At which biaxial strain in the (0001) plane does the strain normal to the plane of In2CuSnO6 (P-6m2) reach 1.66 %, within 0.20 %? We answer this with PBE calculations in VASP. Runs are only possible at the settings -1.6, -0.8, +0.8 and +1.6 %.

The first run, at −0.8 %, gives 0.92 %. The current result is too low, and a crystal that is stretched in a plane usually gets thinner across it. The search therefore moves to −1.6 % and obtains 1.78 %.

This meets the target of 1.66 % within tolerance, and the search ends after two runs in total. An interpolation between the runs puts the exact value of 1.66 % at about −1.488 %.